Screening of crystals that contain copper for a prescribed maximum atomic spin moment

Target: maximum atomic spin moment of 3.76 μB, tolerance 0.20 μB. Candidates: 11 crystals that contain copper. Method: PBE. Program: CP2K 2026.2. Calculations are made one candidate at a time. The geometries are those obtained from an earlier relaxation with PBEsol. Earlier calculations give the following values of density of states near the Fermi level for the candidates.

```json
[
  {"candidate": "In2FeCu4W", "structure": "R-3m", "DOS within 0.2 eV of the Fermi level (states/eV per atom)": 1.4},
  {"candidate": "CrInCuRu", "structure": "P4mm", "DOS within 0.2 eV of the Fermi level (states/eV per atom)": 1.4},
  {"candidate": "MnCuAs", "structure": "Pmm2", "DOS within 0.2 eV of the Fermi level (states/eV per atom)": 0.5},
  {"candidate": "Mg3Cu2O5", "structure": "R-3m", "DOS within 0.2 eV of the Fermi level (states/eV per atom)": 0.7},
  {"candidate": "Ti4FeCuIr2", "structure": "R-3m", "DOS within 0.2 eV of the Fermi level (states/eV per atom)": 0.7},
  {"candidate": "Co2Cu3", "structure": "Immm", "DOS within 0.2 eV of the Fermi level (states/eV per atom)": 1.0},
  {"candidate": "Mn2NiCuSb2", "structure": "R3m", "DOS within 0.2 eV of the Fermi level (states/eV per atom)": 0.3},
  {"candidate": "NiCuRh", "structure": "P3m1", "DOS within 0.2 eV of the Fermi level (states/eV per atom)": 1.7},
  {"candidate": "Fe5CoCuPt", "structure": "P4/mmm", "DOS within 0.2 eV of the Fermi level (states/eV per atom)": 0.8},
  {"candidate": "TiCu", "structure": "CsCl type", "DOS within 0.2 eV of the Fermi level (states/eV per atom)": 1.8},
  {"candidate": "Co2Cu", "structure": "CdI2 type", "DOS within 0.2 eV of the Fermi level (states/eV per atom)": 0.6}
]
```

Among crystals that contain copper, a higher density of states near the Fermi level has mostly gone with a smaller maximum atomic spin moment in earlier results. The next candidate is chosen on this basis.

Candidate 1: Mn2NiCuSb2. Calculated maximum atomic spin moment: 4.54 μB. Since the value exceeds the target, the search moves to a higher density of states near the Fermi level. MnCuAs, at 0.5 states/eV per atom, gives 3.83 μB. This is the crystal that was looked for. No further candidates are examined.